### Finding a crystal with a chosen Debye temperature among crystals of space group I4mm

Calculations with MACE-MPA-0 in MACE 0.3.16 are used to find which of 12 crystals of space group I4mm reaches a Debye temperature of 195.4 K, within 10.0 K. We go through the candidates one by one. We start from what is known. The following table lists the mean atomic mass of each candidate.

| candidate | mean atomic mass (u) |
|---|---|
| HfTiMoN3 | 61 |
| YBiTeO2 | 91 |
| HfNbVN3 | 61 |
| CoNiRu | 73 |
| SmYCuO4 | 52 |
| LuVHg | 142 |
| Pd4SiGe3 | 84 |
| Co3IrRu | 94 |
| Ni4SiGe3 | 60 |
| Pt4SiGe3 | 128 |
| ZrNbPb2O6 | 69 |
| HfVCrN3 | 54 |

Among crystals of space group I4mm, a higher mean atomic mass has mostly gone with a lower Debye temperature in earlier results. This helps us decide which candidate to try. We begin with Pd4SiGe3. Its Debye temperature comes out as 258.9 K. Too high. To bring the value down, we move to a higher mean atomic mass. The next candidate is Co3IrRu with 94 u, and it gives 452.8 K. The rule of thumb fails for Co3IrRu. Its result lies further from the target, so the mean atomic mass does not tell the whole story. We go on. We are above the target, so the next crystal should have a higher mean atomic mass. LuVHg fits, with 142 u, and gives 192.8 K. This crystal meets the target of 195.4 K. The search took three runs.